Crystals of two elements: screening by effective hole mass

Among 10 crystals of two elements, the one with an effective hole mass of 0.924 mₑ, within 0.080 mₑ, is sought. Candidates are calculated one after another with r2SCAN+D3(BJ), using VASP. Earlier calculations give the following values of minimum direct gap for the candidates.

\begin{tabular}{lr}
\hline
candidate & minimum direct gap (eV) \\
\hline
AlSe (P-6m2) & 2.700 \\
Si3N4 (Fd-3m) & 4.087 \\
SiBr4 (P2\_1/c) & 4.752 \\
Te2C (Pnma) & 1.161 \\
PtO2 (CdI2 type) & 2.242 \\
Sn2O3 (C2/m) & 2.214 \\
HBr (Cmc2\_1) & 5.261 \\
InBr3 (C2/m) & 3.155 \\
GaSe (P-6m2) & 1.456 \\
GaTe (R3m) & 1.097 \\
\hline
\end{tabular}

Earlier results for crystals of two elements show that a larger minimum direct gap mostly goes with a larger effective hole mass. This tendency guided the choice of candidates.

For the first candidate, SiBr4, the effective hole mass comes out as 2.518 mₑ. The value exceeds the target. The next candidate therefore has a smaller minimum direct gap: GaSe, at 1.456 eV, which gives 0.313 mₑ. A linear estimate based on the two most recent results suggests a minimum direct gap near 2.369 eV. Calculated next is PtO2, the nearest remaining at 2.242 eV, giving 2.329 mₑ. The result lies above the target, so Sn2O3, whose minimum direct gap is smaller at 2.214 eV, is calculated next. It yields 1.034 mₑ. The search ended without a result. On the evidence of the computed values and the rule that guided the selection, the sought crystal would have a minimum direct gap between 1.456 eV and 2.214 eV, but none of the remaining untried candidates falls within that range. The closest value obtained was that of Sn2O3, at 1.034 mₑ.